Calculations with rigid-ion Morse in LAMMPS 22 Jul 2025 were used to find the biaxial strain in the (111) plane giving Cu2O (Pn-3m) a volume per atom of 13.021 Å³, within 0.020 Å³. The set of settings was fixed in advance at -1.2, 0, +1.2 and +2.4 %, so runs could be made at these values only.

The first run, at 0 %, gave 12.979 Å³. So far the value had been too low. It is known that stretching a crystal usually gives it more volume. On that basis +1.2 % was chosen next, and it gave 13.075 Å³. The search ended without a match. The settings 0 % and +1.2 % are neighbours, and their results bracketed 13.021 Å³, yet both fell outside the tolerance. The nearest was 0 %, at 12.979 Å³. Linear interpolation between them placed the target at about +0.5 %.